Our aim is a volume per atom of 22.242 Å³ for Sb2S3 (R-3m), within 0.010 Å³, by choosing the biaxial strain in the (0001) plane. We find the right setting through PET-OMAD-S+D3(BJ) calculations done with UPET. We are restricted here to a fixed set of settings, namely -1.5, -1, -0.5 and 0 %.

We start with 0 % and obtain 22.328 Å³. We know that stretching a crystal usually gives it more volume. With the current value too high, this points to -0.5 % as the next setting, and the run there gives 22.236 Å³.

The result is within the tolerance of the target value, so no further runs are needed. In total the search took two runs. By interpolation between the runs, the exact value 22.242 Å³ corresponds to about -0.467 %.